The aim is the biaxial strain in the (001) plane at which HfSi3Ge2N8 (C2) has a minimum direct gap of 2.34 eV, within 0.02 eV. Runs with r2SCAN in VASP are used to find it. Runs are available only at -3, -2, -1 and 0 %.

The run at 0 % comes first and gives 2.56 eV. The starting setting lay at the limit of the range, and its value exceeded the target. All remaining candidates lay on one side of it. −2 % was tried next and gave 2.35 eV. This meets the target of 2.34 eV within the tolerance, and the search stops after two runs.